# Picking out one of the crystals that contain sulfur by its density

The goal is a density of 1.65 g/cm³, with a tolerance of 0.30 g/cm³, among 14 crystals that contain sulfur. We work through them one by one with PBEsol+D3(BJ)+ATM calculations in GPAW 26.7.0. The table gives the mean atomic mass for each candidate, which we have already.

```
candidate            mean atomic mass (u)
WSeS (P-3m1)                         98.3
MgCdS2 (P4/mmm)                      50.2
Na2S (antifluorite)                  26.0
MgS (rock salt)                      28.2
ZrS (rock salt)                      61.6
ZnS (wurtzite)                       48.7
TaSeS (P3m1)                         97.3
Zn2SeS (P-4m2)                       60.4
MgS3 (Pmm2)                          30.1
SnSeS (P3m1)                         76.6
PtS (P4_2/mmc)                      113.6
CdS (wurtzite)                       72.2
Li2S (antifluorite)                  15.3
MgS (zinc blende)                    28.2
```

Among crystals that contain sulfur, a higher mean atomic mass has mostly gone with a higher density in earlier results, so we can use the mean atomic mass as a guide.

For the first run we take Zn2SeS and get 4.96 g/cm³. We're over the target, so the next candidate should have a lower mean atomic mass. Na2S has 26.0 u, and it comes out at 1.97 g/cm³. The result is above the target, so we pick a crystal with a lower mean atomic mass, namely Li2S at 15.3 u, and get 1.77 g/cm³. That meets the target of 1.65 g/cm³ within the tolerance, so this crystal is the answer. The search took three runs.